We want to find the biaxial strain in the (001) plane at which ZnBe3O4 (I-42m) has a volume per atom of 8.018 Å³, within 0.005 Å³. The runs are done with PET-MAD-S 1.6 in UPET. Keep in mind that calculations are available only at 0, +0.5, +1 and +1.5 %, so the answer has to be one of these settings.

Starting at 0 %, we find 7.923 Å³. So far the result is too low. Recall that stretching a crystal usually gives it more volume. Following that, we try +0.5 % next and obtain 7.957 Å³.

A straight line through the last two runs reaches the target at about +1.40 %. The nearest available setting is +1.5 %, which gives 8.021 Å³. The result lies within the tolerance, and we are done.